Task: find the shear strain between [0001] and [1-100] at which the mean nearest-neighbour distance of Zr3Hf4N7 (R-3m) reaches 2.243 Å, within 0.001 Å. Calculations with r2SCAN in VASP. Runs are available only at 0, +1.5, +3 and +4.5 %.

Start at 0 %. Result: 2.250 Å.

Result of the first run is above the target. That run already sat at the limit of the range, so the search can only move one way. +3 % gives 2.235 Å.

From a linear fit to the last two runs, target near +1.4 %. Closest setting +1.5 % gives 2.243 Å.

That meets the tolerance. No further runs needed.